# Finding the strain along the line at right angles to a shortest lattice vector under uniaxial stress that gives GeSnBi4Te8 (single layer) a target band gap

The task is to find the strain along the line at right angles to a shortest lattice vector under uniaxial stress that gives GeSnBi4Te8 (single layer) a band gap of 0.892 eV, to within 0.020 eV. The runs use HSE06@PBE in GPAW 26.7.0. Before these calculations, the crystal structures had been relaxed with PBE. Calculations are available only at the following settings: 0, +0.75, +1.5 and +3 %.

At +0.75 %, the result is 0.981 eV. The value is above the target, but the direction is not yet known, so we try +3 %. This gives 0.833 eV.

The last two runs, joined by a straight line, point to about +2.10 %. The run at +1.5 %, the nearest setting, gives 0.937 eV. No available setting reaches the tolerance. The results for +1.5 % and +3 %, which are neighbours, lie on either side of the target of 0.892 eV. Choosing the closer one gives +1.5 % with 0.937 eV. On a straight line between them the target lies at about +2.15 %.